For TaVWN3 (Amm2), the pressure is varied until the lattice parameter a is 2.7887 Å within 0.0006 Å. Each run is a PET-OMAD-S calculation in UPET 0.3.1. The settings open to us are limited to 0, 1.5, 3 and 6 GPa.

First run at 0 GPa gives 2.7922 Å. Pressure usually shortens the lattice parameters. With the current value too high, that points to 1.5 GPa, which gives 2.7889 Å. 1.5 GPa meets the target with 2.7889 Å, after two runs.